A search over the biaxial strain in the (001) plane for a desired mean nearest-neighbour distance in GaP (zinc blende)

At which biaxial strain in the (001) plane does the mean nearest-neighbour distance of GaP (zinc blende) come to 2.416 Å, within a tolerance of 0.002 Å? Calculations with RPBE, carried out in Quantum ESPRESSO 7.5, are used to answer this. Runs were possible at -1, 0, +1 and +2 % only, and the discussion below is confined to these settings.

At 0 %, the initial calculation yields a value of 2.400 Å. At +1 %, the calculation gives 2.410 Å. This setting was selected because the preceding value was too low and because stretching a crystal usually moves its atoms apart. Drawing a straight line through the two most recent results, the target would be met at approximately +1.6 %. The calculation is therefore made at +2 %, the nearest available setting, and gives 2.420 Å. A linear interpolation between the results for +1 % and +2 % suggests that the target of 2.416 Å would be reached at approximately +1.6 %. These two settings are neighbours, however, and neither yields a result within the tolerance, so the search ends without a match. The closer of them is +2 %, with 2.420 Å.